### Screening crystals of space group Cmc2_1 for a target band gap

The task is to find, among 10 crystals of space group Cmc2_1, a crystal whose band gap is 2.1 eV to within 0.2 eV. Each candidate is calculated in turn with WC, using GPAW 26.7.0. All calculations start from structures that were relaxed with r2SCAN in a previous step. For each candidate we already know the mean atomic mass, as listed below.

```
candidate  mean atomic mass (u)
Cs2Se3                    100.5
Ti2N2O                     27.9
Ga2InP3                    57.9
LiSi2N3                    17.5
Mg2CdSe2S                  58.5
Ge2N2O                     37.9
Cd3Se2S                    87.9
WAs2                      111.2
Mg3Hf2O7                   45.2
WP2                        81.9
```

Since earlier results for crystals of space group Cmc2_1 show that those with a higher mean atomic mass mostly have a smaller band gap, we let the mean atomic mass guide our choice. We start with LiSi2N3, whose band gap comes out as 5.0 eV. Since we are above the target, the next candidate should have a higher mean atomic mass. We choose Mg2CdSe2S, whose mean atomic mass is 58.5 u, and get 2.0 eV. The search among the crystals is complete, since this one meets the target of 2.1 eV.